Using PBEsol in GPAW 26.7.0, we look for the biaxial strain in its plane that brings the electron affinity of ZrHf2S6 (single layer) to 5.25 eV, within 0.01 eV. You may choose only among -0.75, 0, +0.75 and +1.5 %, since no other settings can be run.

The first run, at -0.75 %, gives 5.31 eV. The first run used a setting at one end of the range, and its value came out too high. Only settings on one side remain, so the next run uses 0 %. It gives 5.27 eV. The value moved toward the target, though not far enough. So we continue to +1.5 %, which gives 5.21 eV. A straight line through the last two runs reaches the target at about +0.50 %. The nearest available setting is +0.75 %, which gives 5.24 eV. Since this is close enough to 5.25 eV, the search is complete.